## Finding a crystal with a given mean nearest-neighbour distance among crystals of space group I-4m2

Using VASP with PBE, the mean nearest-neighbour distance was computed candidate by candidate to find which of 10 crystals of space group I-4m2 comes to 1.76 Å within 0.04 Å.

The table that follows gives the mean atomic mass of each candidate, known in advance.

```
candidate  mean atomic mass (u)
SnSb2Te4                 124.66
Ga2GeS4                   48.62
YSc2AlN4                  32.73
VInO4                     38.29
CsGaF4                    46.44
SrZnPdSi2                 63.12
HfNbSi2O8                 37.96
TiSi                      37.98
BaFeCuAs2                 81.31
NbSi2BiO8                 40.50
```

For crystals of space group I-4m2, earlier results indicate that the mean nearest-neighbour distance is mostly larger where the mean atomic mass is higher. This relation was used to choose candidates. The first candidate is BaFeCuAs2, with a calculated mean nearest-neighbour distance of 2.65 Å. The value lies above the target. The search therefore moves to HfNbSi2O8, whose mean atomic mass of 37.96 u is lower, and obtains 1.72 Å. This matches 1.76 Å within the tolerance, and the search ends with this crystal.